The task is to find the strain along [001] under uniaxial stress at which LaYAl2O6 (I-42m) has a uniaxial stress of -2.422 GPa, to within 0.200 GPa. The calculations use SevenNet-l3i5 in SevenNet. Only the settings -1, -0.5, +0.5 and +1 % are available for runs.

The search begins at +1 %, with a result of 2.418 GPa. It is known that more stretching needs more tensile stress. The value so far is too high, so the next run uses +0.5 %, with a result of 1.220 GPa. From the last two runs, a linear estimate gives roughly -1.02 %. The nearest setting is -1 %, with a result of -2.499 GPa. This falls within the tolerance. The search is complete after three runs.

For reference, the runs described so far appear below in the order they were made.

| strain (%) | uniaxial stress (GPa) |
|---|---|
| 1 | 2.418 |
| 0.5 | 1.220 |
| -1 | -2.499 |